The substitution energy is to be 3.275 eV, within 0.080 eV, for one of 11 aluminium-doped crystals. Candidates are calculated singly with SevenNet-0, using SevenNet. The following table lists the change in volume per atom for each candidate, taken from earlier calculations.

| candidate | crystal structure | defect | change in volume (%) |
|---|---|---|---|
| HfB2 | P6/mmm | Al-doped, cell of 54 atoms | 2.081 |
| SrPt3P | P4/nmm | Al-doped, cell of 30 atoms | 0.324 |
| CuS | P4_2/mmc | Al-doped, cell of 32 atoms | 0.231 |
| InCuSiSe4 | I-4 | Al-doped, cell of 35 atoms | -0.249 |
| Si7C | R3 | Al-doped, cell of 32 atoms | 1.076 |
| VGe3 | Pm-3n | Al-doped, cell of 32 atoms | -0.769 |
| Si3Ge4Sn | R3m | Al-doped, cell of 32 atoms | 0.669 |
| Hf3Si2 | P4/mbm | Al-doped, cell of 30 atoms | 0.849 |
| MgZn2CdS4 | R3m | Al-doped, cell of 32 atoms | -0.077 |
| Ga2SeS2 | I4_1md | Al-doped, cell of 30 atoms | -0.233 |
| Ga7AsP6 | Imm2 | Al-doped, cell of 28 atoms | -0.011 |

Earlier results for aluminium-doped crystals show that those with a larger change in volume per atom mostly have a higher substitution energy. This guides the choice.

1. Starting with Al-doped MgZn2CdS4, the calculated substitution energy is -0.709 eV.
2. Too low, so Al-doped HfB2 is tried next, with its larger change in volume per atom of 2.081 %. Result: 3.291 eV.

The result agrees with the target of 3.275 eV within the tolerance, so this is the crystal sought.